Out of 8 crystals that contain aluminium, which one has a band gap of 1.604 eV within 0.040 eV? Candidates are calculated one at a time with HLE16 in VASP to answer this. The crystal structures were relaxed beforehand with HSE06. The mean atomic mass is already known for every candidate and is listed below.

| candidate | mean atomic mass (u) |
|---|---|
| AlInAs2 (P3m1) | 73 |
| LaAlAu2O4 (C2/m) | 78 |
| AlGa2As2P (Imm2) | 58 |
| Li2LaAlO4 (C2/m) | 30 |
| LaAlAg2O4 (C2/m) | 56 |
| LaAlCu2O4 (C2/m) | 45 |
| Al3Ga3Sb2As3P (Cm) | 66 |
| AlGaAsP (Pmm2) | 51 |

Earlier results for crystals that contain aluminium show that those with a higher mean atomic mass mostly have a smaller band gap, which helps guide the choice of the next candidate. The first candidate is LaAlAg2O4, and its band gap comes out at 2.202 eV. The result is too high, so a crystal whose mean atomic mass is higher comes next. That is LaAlAu2O4 (78 u), which gives 1.546 eV. The last two results, joined by a straight line, suggest a mean atomic mass of about 76 u. That makes AlInAs2 the next choice, with 73 u, and it returns 0.885 eV. For AlInAs2 the value went the wrong way despite the rule of thumb, which shows that the mean atomic mass alone does not decide the outcome. Even so, the search goes on. As the result lies below the target, the search continues with AlGa2As2P, where the mean atomic mass is lower at 58 u, and obtains 1.612 eV. This is the one we were after, which ends the search after four runs.